## Volume per atom across crystals that contain zirconium and the search for a target value

Using LDA in SIESTA 5.4.2, the volume per atom of 8 crystals that contain zirconium is calculated one at a time until one comes to 29.742 Å³, within 0.600 Å³.

Here are the candidates with their mean atomic masses, which are known in advance:

<table>
<tr><th>candidate</th><th>mean atomic mass (u)</th></tr>
<tr><td>Sr2Zr2Te3Se3 (Amm2)</td><td>98</td></tr>
<tr><td>ZrHfSO (P3m1)</td><td>79</td></tr>
<tr><td>SrZrO3 (P4mm)</td><td>45</td></tr>
<tr><td>ZrSnSe4 (Cmmm)</td><td>88</td></tr>
<tr><td>ZrTi3S8 (P2/m)</td><td>41</td></tr>
<tr><td>Zr5TiN6 (C2/m)</td><td>49</td></tr>
<tr><td>LiZr2BiS6 (Pmm2)</td><td>59</td></tr>
<tr><td>ZrH2 (I4/mmm)</td><td>31</td></tr>
</table>

The choice was guided by earlier results for crystals that contain zirconium, where those with a higher mean atomic mass mostly had a larger volume per atom.

First came ZrTi3S8. Its volume per atom came out at 18.282 Å³. The result lies below the target. The next candidate was ZrHfSO, with a higher mean atomic mass of 79 u, and it gave 14.024 Å³. The result for ZrHfSO did not follow the rule of thumb and moved away from the target. The mean atomic mass is clearly not the only thing that matters, so I kept going. Since the result is below the target, I moved to a higher mean atomic mass and took Sr2Zr2Te3Se3 (98 u), which gave 29.351 Å³. That matches the target of 29.742 Å³ within the tolerance, so this is the crystal I was looking for. It took three runs to find it.